At which share of P replaced by As does the formation energy of Mg2GeSnP4 (I-4) come to -0.2797 eV/atom, within 0.0020 eV/atom? Runs with PBEsol in the unnamed plane-wave code were made to find out. Only the settings 0, 25, 50, 75 and 100 % were available for the runs.

The run at 50 % came first and gave -0.2676 eV/atom.

The value was too high. With only one run, the direction was unknown, so a second run followed at 75 %, giving -0.2582 eV/atom.

A straight line through the last two runs reached the target at about 18 %. The nearest setting available, 25 %, gave -0.2803 eV/atom.

The result fell within the tolerance, and no further runs were needed.